### Matching a required work function across films that contain silicon

We sought to identify which of 11 films that contain silicon has a work function of 4.583 eV, to within 0.040 eV, by calculating the work function of one candidate at a time with LDA in GPAW 26.7.0.

Values of mean nearest-neighbour distance for each candidate, taken from earlier calculations, are listed below.

```json
[
  {"candidate": "WSi2(110)", "crystal structure": "I4/mmm", "film": "11.3 Å", "mean nearest-neighbour distance (Å)": 2.5203},
  {"candidate": "WMoSi4(110)", "crystal structure": "P4/mmm", "film": "9.0 Å", "mean nearest-neighbour distance (Å)": 2.5135},
  {"candidate": "Ti2TaSi2Ge(010)", "crystal structure": "–", "film": "8 Å, Ta at the surface", "mean nearest-neighbour distance (Å)": 2.5112},
  {"candidate": "MoSi2(001)", "crystal structure": "I4/mmm", "film": "7.8 Å", "mean nearest-neighbour distance (Å)": 2.5077},
  {"candidate": "TaSiGe(010)", "crystal structure": "Fdd2", "film": "6.5 Å", "mean nearest-neighbour distance (Å)": 2.6027},
  {"candidate": "CaHfSi2(010)", "crystal structure": "Amm2", "film": "8.0 Å", "mean nearest-neighbour distance (Å)": 2.5925},
  {"candidate": "CoSi2(111)", "crystal structure": "fluorite", "film": "9.2 Å", "mean nearest-neighbour distance (Å)": 2.2768},
  {"candidate": "LiZrSiP(100)", "crystal structure": "P4/nmm", "film": "7.1 Å", "mean nearest-neighbour distance (Å)": 2.4266},
  {"candidate": "Si3Ge2C(100)", "crystal structure": "I-4m2", "film": "7.2 Å", "mean nearest-neighbour distance (Å)": 2.1236},
  {"candidate": "TiWSi4(110)", "crystal structure": "F222", "film": "6.0 Å", "mean nearest-neighbour distance (Å)": 2.4306},
  {"candidate": "NaAlSi(100)", "crystal structure": "P4/nmm", "film": "10.2 Å", "mean nearest-neighbour distance (Å)": 2.6735}
]
```

For films that contain silicon, previous calculations indicate that those with a larger mean nearest-neighbour distance mostly have a smaller work function, and the next candidate was chosen on this basis.

The initial candidate was WMoSi4(110), whose work function came out at 4.538 eV.

The result lies below the target. The next candidate, MoSi2(001), has a smaller mean nearest-neighbour distance (2.5077 Å) and gave 4.595 eV.

This crystal thus satisfies the target of 4.583 eV and concludes the search.